This search finds the biaxial strain in the (001) plane that brings the density of TiSiGe (F222) to 5.547 g/cm³, with a tolerance of 0.008 g/cm³. All runs were done with MACE-MPA-0 in MACE. Only the settings -1, -0.5, 0, +0.5 and +1 % can be used here, so any value in between has to be judged from these runs.

Run 1 is at 0 % and yields 5.464 g/cm³.
The current value is too low, and stretching a crystal usually lowers its density. This points to −1 % as the next setting. The run gives 5.547 g/cm³.
That result is close enough to the target, and the search ends.